Finding a crystal with a wanted band gap among films with (11-20) faces that contain selenium

The aim is to find, among 11 films with (11-20) faces that contain selenium, one with a band gap of 2.09 eV (tolerance 0.07 eV). Each candidate is calculated in turn with PBEsol in the unnamed code.

The table lists the mean nearest-neighbour distance of each candidate, taken from earlier calculations.

| candidate | crystal structure | film | mean nearest-neighbour distance (Å) |
|---|---|---|---|
| MgZn4SeS4(11-20) | R3m | 7.7 Å | 2.294 |
| MgZn4Se4S(11-20) | R3m | 4.0 Å | 2.344 |
| Zn4SeS3(11-20) | P3m1 | 7.7 Å | 2.280 |
| GaCdSbSe(11-20) | R3m | 10.8 Å | 2.532 |
| YbTlSeS(11-20) | R3m | 8.0 Å | 2.737 |
| Be4CdSe2S3(11-20) | R3m | 3.6 Å | 2.073 |
| NaAuSe(11-20) | P6_3/mmc | 8.8 Å | 2.595 |
| Mg2Zn3TeSe4(11-20) | R3m | 8.2 Å | 2.459 |
| Mg2Zn2SeS3(11-20) | P3m1 | 9.9 Å | 2.342 |
| Ge3TeSeS(11-20) | P3m1 | 7.9 Å | 2.538 |
| Pb5TeSeS3(11-20) | R3m | 8.6 Å | 2.784 |

Earlier results show that, for films with (11-20) faces that contain selenium, the band gap is mostly smaller when the mean nearest-neighbour distance is larger. This guides which candidate comes next.

1. For Be4CdSe2S3(11-20), the first candidate, the result is 3.21 eV.
2. Above the target, hence Mg2Zn2SeS3(11-20) next, whose mean nearest-neighbour distance of 2.342 Å is larger. Result: 2.44 eV.
3. The last two results, joined by a straight line, suggest a mean nearest-neighbour distance of roughly 2.464 Å. The remaining candidate nearest to it, Mg2Zn3TeSe4(11-20) at 2.459 Å, yields 2.06 eV.

That is within tolerance. This crystal is the one looked for, and the search ends.